Which of these 10 crystals that contain selenium reaches a volume per atom of 10.8 Å³, to within 0.7 Å³? To find out, we run PBEsol calculations in VASP 6.6.1, one crystal after another.

The following table gives the mean atomic mass of each candidate, known before the search starts.

<table>
<tr><th>candidate</th><th>structure</th><th>mean atomic mass (u)</th></tr>
<tr><td>Sn4Pb6Te6SeS3</td><td>C2</td><td>133</td></tr>
<tr><td>AlGaCu2Se2O2</td><td>C2</td><td>52</td></tr>
<tr><td>Mg4Se3O</td><td>R3m</td><td>44</td></tr>
<tr><td>GdAgSeS</td><td>I4_1md</td><td>94</td></tr>
<tr><td>Ca3PbSe4</td><td>Pm-3m</td><td>80</td></tr>
<tr><td>Mg5TeSe4</td><td>Imm2</td><td>57</td></tr>
<tr><td>CdHg4Te4Se</td><td>P1</td><td>150</td></tr>
<tr><td>Zn5TeSe3S</td><td>Imm2</td><td>72</td></tr>
<tr><td>Mg6TeSeO12</td><td>R-3</td><td>27</td></tr>
<tr><td>CaSe</td><td>zinc blende</td><td>60</td></tr>
</table>

In earlier results for crystals that contain selenium, the volume per atom was mostly larger where the mean atomic mass was higher. We use that to pick the next candidate.

First up is AlGaCu2Se2O2. The calculation gives a volume per atom of 15.7 Å³. That is too high, so we move to a crystal with a lower mean atomic mass: Mg6TeSeO12, at 27 u. It gives 10.7 Å³. Since the value is within the tolerance, this is the crystal the search was meant to find.